**Searching crystals that contain tellurium for a target minimum direct gap**

12 crystals that contain tellurium are candidates. Target minimum direct gap: 1.4 eV, within 0.1 eV. Each is calculated in turn with HSE06 in VASP. Geometries come from an earlier relaxation with PBE.

Mean atomic mass is known for all candidates and listed here:

| candidate | structure | mean atomic mass (u) |
|---|---|---|
| Ba2ZnTeO6 | Fm-3m | 56 |
| Rb2Pd3Te4 | Fddd | 111 |
| La2TeO6 | R-3 | 56 |
| Mg2TeS | P3m1 | 52 |
| MgCd2Te3 | P3m1 | 105 |
| Al2Au2TeSe3 | C2 | 102 |
| KYTeS | R3m | 72 |
| La2CdTe4 | I-42d | 129 |
| CdHgTeSe | R3m | 130 |
| Li3NbTe4O12 | P1 | 41 |
| BaAl4PbTe8 | P422 | 105 |
| MgTe | zinc blende | 76 |

Earlier results for crystals that contain tellurium show that those with a higher mean atomic mass mostly have a smaller minimum direct gap. This guides the choice. Beginning with MgTe, the result is 3.1 eV. This is too high, so a crystal with a higher mean atomic mass is taken next: Rb2Pd3Te4, whose mean atomic mass is 111 u. It gives 1.4 eV. It is within tolerance, so this is the crystal sought.